I want to know at which share of Te replaced by Se the lattice parameter b of BiSbTe3 (single layer) comes to 7.48 Å, within 0.02 Å. To find out, I run PET-OMAD-S calculations in UPET. For this question, I am limited to 0, 16.7, 66.7, 83.3 and 100 %.

A run at 83.3 % comes first, and it yields 7.13 Å.

This falls short of the target. To learn which way the value moves, I need a second run, and at 66.7 % I get 7.17 Å.

The change was in the right direction, though not large enough. A run further on, at 16.7 %, yields 7.41 Å.

The linear estimate from the last two runs puts the target at about 2 %. The nearest setting I can use is 0 %, and there I get 7.48 Å.

This is within the tolerance, so the search ends here.